The aim here is to find, among 9 crystals of space group Cm, one with a refractive index of 2.394 to within 0.040. Each candidate gets its own PBEsol calculation in VASP, one after the other.

Here is the minimum direct gap of every candidate, as found in earlier calculations.

| candidate | minimum direct gap (eV) |
|---|---|
| MgVAsO6 | 2.231 |
| NbAl2SbO8 | 3.086 |
| CaMg2ZnCd2Se6 | 1.441 |
| Al2GaIn2P5 | 1.608 |
| Sc2SiSnO7 | 4.060 |
| Be5HgTe6 | 1.875 |
| Y2HfTiO7 | 4.327 |
| MgZnS2 | 2.720 |
| Al4As3P | 1.693 |

For crystals of space group Cm, past results suggest that a lower refractive index usually comes with a larger minimum direct gap. We pick candidates with that in mind.

1. Starting with MgVAsO6, we get a refractive index of 1.938.
2. Too low. Going to a smaller minimum direct gap, we tried CaMg2ZnCd2Se6 (1.441 eV) and got 2.412.

So this is the crystal we were looking for, and the search ends after two runs.